### BN (P6_3/mmc): matching a target lattice parameter a by varying the pressure

The question was at which pressure the lattice parameter a of BN (P6_3/mmc) reached 2.4959 Å, within 0.0007 Å. We answered it with r2SCAN+rVV10 calculations in VASP. We could run the calculations at 0, 1.5, 3 and 4.5 GPa and at no other settings.

We started at 0 GPa. The result was 2.5013 Å. The current value was too high. The next step followed from the fact that pressure usually shortens the lattice parameters. We chose 3 GPa. It gave 2.4946 Å. The target lay between the results at 0 GPa and 3 GPa. So we tried 1.5 GPa, between them. It gave 2.4979 Å. We stopped here. The neighbours 1.5 GPa and 3 GPa gave results on either side of the target of 2.4959 Å, but both fell outside the tolerance. The closer was 3 GPa, at 2.4946 Å. Interpolating linearly between them gave roughly 2.4 GPa.